### Searching among crystals that contain yttrium for a given band gap

Among 9 crystals that contain yttrium, which reaches a band gap of 6.2 eV to within 0.2 eV? Unnamed-code calculations with HSE06, one candidate at a time, will tell. Before the property calculations, each structure was relaxed with r2SCAN. The candidates and their known mean atomic mass:

| candidate | structure | mean atomic mass (u) |
|---|---|---|
| YN | P6_3/mmc | 51.46 |
| CsYO2 | P6_3/mmc | 63.45 |
| YScV2O8 | I-4 | 30.31 |
| YSc4N5 | I4/mmm | 33.88 |
| Y6Al2O | Fm-3m | 67.04 |
| Y3AlO6 | R3 | 38.97 |
| YCuO2 | P6_3/mmc | 46.11 |
| Lu2YAlN4 | R3m | 65.23 |
| YZrN2 | R-3m | 52.04 |

Earlier results for crystals that contain yttrium show that those with a higher mean atomic mass mostly have a smaller band gap. This guides the choice of candidates.

The calculation for CsYO2, the first candidate, yields 2.4 eV. Since that is too low, Y3AlO6, with a lower mean atomic mass of 38.97 u, is next. Result: 6.2 eV. This crystal matches the target value 6.2 eV, so the search stops after two runs.